My question here is simple: what share of As replaced by P brings the volume per atom of Al5Sb2As3 (C2) to 26.10 Å³, give or take 0.10 Å³? To find out, I ran PBE calculations in VASP 6.6.1. I could only run the calculations at 0, 33.3, 66.7 and 100 %, so the answer has to come from those settings.

My first run, at 33.3 %, gives 25.38 Å³. The value is below the target. With only one point I cannot yet tell the direction, so my second run is at 66.7 %, giving 24.75 Å³. Wrong direction. On the other side, at 0 %, the result is 26.03 Å³. That is close enough to the target of 26.10 Å³, so the search ends after three runs.